At which biaxial strain in the (100) plane does the density of AlGa3In2Sb6 (Pmm2) come to 5.430 g/cm³, within 0.020 g/cm³? This is determined with PET-MAD-S 1.6 in UPET. Calculations are available only at -2.4, -1.2, 0, +1.2 and +2.4 %.

A first run at 0 % gives 5.344 g/cm³. As stretching a crystal usually lowers its density and the result so far is too low, the search moves to −2.4 %, giving 5.524 g/cm³. A straight line through the last two runs reaches the target at about −1.1 %. The nearest available setting, −1.2 %, gives 5.433 g/cm³. This lies within tolerance, so the search stops after three runs.